## Matching a wanted change in volume per atom within point defects in crystals that contain molybdenum

Using VASP 6.6.1 with rSCAN, we calculate the change in volume per atom of 12 point defects in crystals that contain molybdenum one by one until one comes to 4.03 %, within 0.07 %. For each candidate, the distance to the site's neighbours is known from earlier calculations and is shown below.

| candidate | crystal structure | defect | mean distance to neighbours (Å) |
|---|---|---|---|
| WMo | Cmmm | 25% Nb | 2.746 |
| RuMo7N8 | P-3m1 | 14.3% Nb | 2.279 |
| NbMoSi2Ge2 | Pm | 25% In | 2.895 |
| TaMoC2 | P-6m2 | 25% Nb | 2.272 |
| MoAs2 | C2/m | 25% Ta | 2.827 |
| W3Mo2Si6Ge4 | I4mm | 25% As | 2.740 |
| Zr3MoN4 | P-6m2 | Hf-doped, cell of 32 atoms | 2.235 |
| MoN | P6_3/mmc | 25% O | 2.286 |
| Pt2WMo | Pmm2 | 25% Au | 2.801 |
| Mo4SiGe7 | Pm | 14.3% Al | 2.612 |
| WMo2 | CdI2 type | 25% Nb, +1.2% biaxial strain in the (0001) plane | 2.762 |
| MoP | WC type | 25% Se, −0.8% biaxial strain in the (0001) plane | 2.497 |

Candidates are chosen using a trend seen in earlier results for point defects in crystals that contain molybdenum. Those with a larger distance to the site's neighbours mostly show a larger change in volume per atom.

1. First, MoAs2 with 25% Ta: the result is 1.82 %.
2. Too low. The next choice is NbMoSi2Ge2 with 25% In, whose distance to the site's neighbours of 2.895 Å is larger, and its result is 4.06 %.

The result is close enough to 4.03 %, and this crystal completes the search.